### Selecting one of the films that contain tin by its minimum direct gap

This experiment searches 10 films that contain tin for a minimum direct gap of 0.9 eV, allowing 0.1 eV either way. Each candidate is calculated separately with PBE, using VASP 6.6.1.

For each candidate, the table lists the mean nearest-neighbour distance obtained in earlier calculations.

| candidate | crystal structure | film | mean nearest-neighbour distance (Å) |
|---|---|---|---|
| Mg3Zn2Sn3O8(100) | – | 8 Å, Sn at the surface | 2.0803 |
| CdSn2Te3(10-10) | P-3m1 | 7.8 Å | 2.9343 |
| ZnSnO3(001) | C2/m | 7.7 Å | 1.9773 |
| TiSnS4(110) | Imma | 10.2 Å | 2.3958 |
| SnTe(001) | rock salt | 9.6 Å | 3.1014 |
| HfSnO4(010) | Cmmm | 10.3 Å | 2.0350 |
| GeSnTeSe(11-20) | R3m | 6.4 Å | 2.6654 |
| MgSnAs2(110) | I-42d | 4.3 Å | 2.5595 |
| HfNiSn(110) | half-Heusler | 4.3 Å | 2.4949 |
| CdSnSbP(11-20) | R3m | 4.4 Å | 2.5583 |

Among films that contain tin, a larger mean nearest-neighbour distance has mostly gone together with a smaller minimum direct gap in earlier results. The search uses this as a guide. Starting with CdSn2Te3(10-10), the calculated minimum direct gap is 0.7 eV. Since the value is too low, the next crystal should have a smaller mean nearest-neighbour distance. The choice is MgSnAs2(110), at 2.5595 Å, and it yields 1.3 eV. The value is too high. We move to a larger mean nearest-neighbour distance and take GeSnTeSe(11-20) (2.6654 Å), which gives 0.9 eV. That is within the tolerance, so this is the crystal the search was meant to find.